To find which of 10 crystals of three elements had a band gap of 2.15 eV (tolerance 0.09 eV), I calculated the band gap candidate by candidate using the unnamed plane-wave code with r2SCAN.

Here is the mean atomic mass for each candidate, which was known beforehand.

| candidate | mean atomic mass (u) |
|---|---|
| HfMoSi (Ima2) | 101 |
| Na2Be2O3 (P2_1/c) | 16 |
| ZnGeN2 (P2_1/c) | 42 |
| LaAuSb2 (P4/nmm) | 145 |
| TiNbPd14 (Cmmm) | 102 |
| GaIn3Te4 (Cmmm) | 116 |
| BaVS3 (P6_3/mmc) | 57 |
| Cd3SeS2 (Imm2) | 80 |
| TiSnO4 (Cmmm) | 38 |
| GaIn5N6 (P31m) | 61 |

For crystals of three elements, a higher mean atomic mass had mostly gone with a smaller band gap in earlier results. I chose candidates with that in mind.

First I calculated LaAuSb2. Its band gap was 0.00 eV.

Since the value was too low, I went for HfMoSi, with a lower mean atomic mass of 101 u. It came out at 0.00 eV.

The result was below the target, so the next candidate needed a lower mean atomic mass. I chose BaVS3 (57 u), which gave 0.00 eV.

The result fell short, so the next pick was TiSnO4, which has a lower mean atomic mass (38 u). That gave 2.21 eV.

The answer was TiSnO4, at 2.21 eV against a target of 2.15 eV, found after four runs.